In this section I try to find which of 9 crystals of space group R3m has an elastic constant C13 of 24 GPa to within 4 GPa, calculating the elastic constant C13 of one candidate after another with PET-MAD-S 1.6 in UPET.

From earlier calculations, the volume per atom is available for every candidate, as shown in the following table.

```json
[
  {"candidate": "Ga4InAs3P2", "volume per atom (Å³)": 22.873},
  {"candidate": "ZrTiCS", "volume per atom (Å³)": 14.141},
  {"candidate": "TiWBC", "volume per atom (Å³)": 10.674},
  {"candidate": "Si6GeSn", "volume per atom (Å³)": 22.085},
  {"candidate": "CdHgTeSe", "volume per atom (Å³)": 32.283},
  {"candidate": "NbAlC", "volume per atom (Å³)": 12.675},
  {"candidate": "GaInBiAs", "volume per atom (Å³)": 30.163},
  {"candidate": "BSbAsP", "volume per atom (Å³)": 19.234},
  {"candidate": "GaIn4P5", "volume per atom (Å³)": 24.617}
]
```

Earlier results for crystals of space group R3m show that those with a larger volume per atom mostly have a lower elastic constant C13, and this trend was used to guide the choice of candidates.

The first calculation was done for NbAlC, and the result is 130 GPa. This is too high, so the next candidate should have a larger volume per atom: GaInBiAs, with a volume per atom of 30.163 Å³, which gives 24 GPa. This value is sufficiently close to the target, so this crystal is the one the search was aiming for.